**Search among crystals of space group C2/m for a target effective electron mass**

The aim is to find, among 11 crystals of space group C2/m, one with an effective electron mass of 0.27 mₑ within 0.01 mₑ. Candidates are calculated one at a time with PBE in VASP.

From earlier calculations, the candidates have the following values of band gap.

```
candidate  band gap (eV)
Na5I2Cl3             3.5
Li2AgBr3             2.6
Ba2LaNbS6            0.8
TaPb2SbS6            0.4
Na3HF2               4.2
MgSnC2N4             0.5
Y6ScInN8             0.6
Sr2InSbN4            0.4
HfPt2SnS8            0.6
Mg6ZnCdO8            2.6
Sc4GaInN6            1.0
```

Previous calculations on crystals of space group C2/m show a tendency for the effective electron mass to be larger when the band gap is larger, and this informs the selection. For the first candidate, TaPb2SbS6, the effective electron mass is found to be 0.23 mₑ. The result falls short of the target, so the search turns to a larger band gap. With Y6ScInN8, whose band gap is 0.6 eV, the value is 0.27 mₑ. This lies within the tolerance of the target, and the crystal is the one looked for. The search ends after two runs.